Among 13 crystals of four elements, we search for one with a shear modulus of 41.7 GPa within 6.0 GPa. Candidates are computed one by one using PET-OMAD-S in UPET.

For each candidate, the volume per atom from earlier calculations is shown below.

| candidate | volume per atom (Å³) |
|---|---|
| ZnCdAsCl (R3m) | 25.53 |
| InAg3Au3Sn (P3m1) | 18.06 |
| HfTaAlC (P-3m1) | 15.16 |
| Ta2W2Si3Ge (Pmm2) | 15.32 |
| AlIn3Hg2Se8 (C2) | 27.65 |
| AlGaSbP (Cm) | 24.17 |
| ZrHf2CN2 (C2/m) | 11.80 |
| NbMo2CN2 (P3m1) | 10.26 |
| Hf2TiCN2 (P3m1) | 10.99 |
| ZrHfSi2O8 (I-4m2) | 10.81 |
| ZnGeSeC (R3m) | 16.27 |
| HfTi2NbSi8 (Pm) | 14.57 |
| La2Al4Cu3Ag3 (Amm2) | 18.04 |

Guided by earlier results for crystals of four elements, in which a larger volume per atom mostly accompanies a lower shear modulus, the search picks candidates accordingly.

The first candidate, Ta2W2Si3Ge, gives a shear modulus of 64.3 GPa. Since the value is too high, InAg3Au3Sn is tried next, having a larger volume per atom of 18.06 Å³. It yields 19.0 GPa. Next comes ZnGeSeC, whose volume per atom of 16.27 Å³ is closest to the linear estimate of 16.69 Å³. Its result is 58.8 GPa. Linear estimation from the latest pair suggests a volume per atom near 17.04 Å³, so La2Al4Cu3Ag3 (18.04 Å³) is next, yielding 40.7 GPa. With this, the crystal sought is found after four runs.